Finding the biaxial strain in the (100) plane that gives Cs2Au2Br3Cl3 (Fmm2) a target volume per atom

The search looks for the biaxial strain in the (100) plane that brings the volume per atom of Cs2Au2Br3Cl3 (Fmm2) to 34.10 Å³ within 0.09 Å³, using PBE calculations in VASP 6.6.1. Only the settings -3.6, -2.4, -1.2 and 0 % are available for runs.

At 0 %, the first calculation gives 35.29 Å³.

With the value too high, the search moves toward -2.4 % because stretching a crystal usually gives it more volume. That run gives 34.10 Å³. The result lies within the tolerance of the target, and the search stops after two runs.